Among 10 crystals of space group P-62m, a minimum optical phonon frequency of 76 cm⁻¹, within 4 cm⁻¹, is sought. Each candidate is calculated in turn with PET-OMat-S in UPET.

For each candidate, the bulk modulus from earlier calculations is:

| candidate | bulk modulus (GPa) |
|---|---|
| ZrTiSi | 128.01 |
| VNiSi | 186.68 |
| Ni6Si2C | 218.17 |
| AlAu5 | 127.36 |
| LiMg10Pb | 31.65 |
| RuMoSi | 241.91 |
| ZrHfAl2Au2 | 130.04 |
| ZrRuC | 229.28 |
| ThIrPb | 121.92 |
| Lu3Te3N | 43.99 |

Within crystals of space group P-62m, earlier results show bulk modulus and minimum optical phonon frequency mostly rising together, a higher bulk modulus with a higher minimum optical phonon frequency. This guides the search.

The search starts with LiMg10Pb, which gives 57 cm⁻¹.

The result lies below the target, so Lu3Te3N is tried next, as its bulk modulus is higher (43.99 GPa). It gives 35 cm⁻¹.

Lu3Te3N gives a result further from the target, contrary to the rule of thumb. So more than bulk modulus matters. With the result too low, the next pick was ThIrPb, whose bulk modulus was higher at 121.92 GPa. It gave 51 cm⁻¹.

The value falls short of the target, so the next candidate has a higher bulk modulus. VNiSi, at 186.68 GPa, gives 138 cm⁻¹.

The last two results, joined by a straight line, suggest a bulk modulus of about 140.53 GPa. The nearest candidate still available is ZrHfAl2Au2 at 130.04 GPa. It gives 75 cm⁻¹.

This meets the target within the tolerance, so the search ends here with this crystal.